# Choosing the pressure at which Ta2Co3Mo3 (Amm2) attains a required lattice parameter b

We want the pressure at which Ta2Co3Mo3 (Amm2) has a lattice parameter b of 5.2892 Å, within 0.0030 Å. To find it, runs are made with EAM in LAMMPS. Runs are possible at 0, 2.5, 5, 7.5 and 10 GPa and at no other settings.

We begin at 0 GPa, which gives 5.3431 Å. The value so far is too high. Since pressure usually shortens the lattice parameters, the next setting to try is 2.5 GPa, which gives 5.3240 Å. A linear estimate from the last two runs puts the target at roughly 7.1 GPa. We therefore run at 7.5 GPa, the closest available setting, and obtain 5.2900 Å. That is close enough to the target to count, and the search ends here.